**Finding a crystal with a wanted minimum direct gap among crystals that contain oxygen**

Which of 10 crystals that contain oxygen has a minimum direct gap of 6.1 eV, within 0.2 eV? We compute the minimum direct gap one candidate at a time with HSE03 in VASP. The geometries come from an earlier r2SCAN relaxation.

The known mean atomic mass of each candidate:

```
candidate             mean atomic mass (u)
MnSnO3 (R-3)                          44.3
KSi2BO6 (P2_12_12_1)                  20.2
KLaZrTiO6 (I-4)                       41.3
SrHfAl2O6 (P4/mmm)                    41.6
ScOF (P2_1/c)                         26.7
BaCaTi2O6 (Amm2)                      36.9
TiO2 (I4_1/amd)                       26.6
NaSbO3 (Cmcm)                         38.5
BaSc2ZrO6 (P4/mmm)                    41.4
SrTi2PbO6 (P4/mmm)                    48.7
```

Following earlier results for crystals that contain oxygen, in which a higher mean atomic mass mostly came with a smaller minimum direct gap, the choice is made accordingly. The search begins with SrHfAl2O6, at 4.0 eV. Below the target, hence ScOF next, whose mean atomic mass of 26.7 u is lower. Result: 6.2 eV. That is within tolerance. This crystal is the one looked for, and the search ends.